Finding the share of Zn replaced by Cd that gives Zn4TeSe2S (P-42m) a target mean nearest-neighbour distance

At which share of Zn replaced by Cd does the mean nearest-neighbour distance of Zn4TeSe2S (P-42m) reach 2.463 Å, within 0.010 Å? Calculations with PET-OMAD-S in UPET answer this. Calculations are available only at the following settings: 0, 25, 50, 75 and 100 %.

Starting at 75 %, the run gives 2.493 Å. This is too high, and one run does not show which way to go. A second run at 25 % gives 2.438 Å.

Drawing a straight line through the last two results puts the target near 48 %. At the nearest setting, 50 %, the result is 2.468 Å. The search is complete, since the result now meets the target of 2.463 Å within the tolerance. It used three runs.